Exercise: search 8 crystals that contain titanium for a Young's modulus of 165 GPa. The tolerance is 7 GPa. We calculate one candidate at a time with PET-OMat-S in UPET. The table lists the mean nearest-neighbour distance of each candidate. These values come from earlier calculations.

| candidate | structure | mean nearest-neighbour distance (Å) |
|---|---|---|
| Zr2TiTaN4 | P4/mmm | 2.238 |
| Y2MgTiS6 | P-6m2 | 2.512 |
| Zr2HfTi5N4 | Amm2 | 2.129 |
| TiSnO4 | Cmmm | 2.002 |
| TiAl3Ni4 | Im-3m | 2.528 |
| TiMoHN | R3m | 2.095 |
| Ti3MoGe2 | P-3m1 | 2.621 |
| Ti3Al2Mo3 | R32 | 2.578 |

For crystals that contain titanium, earlier results link the mean nearest-neighbour distance to the Young's modulus. A larger mean nearest-neighbour distance mostly comes with a lower Young's modulus. The search follows this trend. The first candidate is TiSnO4. Its Young's modulus comes out as 238 GPa. The result exceeds the target. The next candidate should have a larger mean nearest-neighbour distance. We take Zr2TiTaN4, whose mean nearest-neighbour distance is 2.238 Å, and obtain 332 GPa. The result for Zr2TiTaN4 moved away from the target. This goes against the rule of thumb. Clearly the mean nearest-neighbour distance is not all that counts. We continue the search. We are above the target. We therefore move to a larger mean nearest-neighbour distance. The candidate Ti3MoGe2 has 2.621 Å and gives 143 GPa. A linear estimate from the last two results suggests a mean nearest-neighbour distance of about 2.576 Å. Among those left, Ti3Al2Mo3 is nearest, at 2.578 Å. Its result is 163 GPa. The result agrees with the target 165 GPa within the tolerance. The search ends with this crystal after four runs.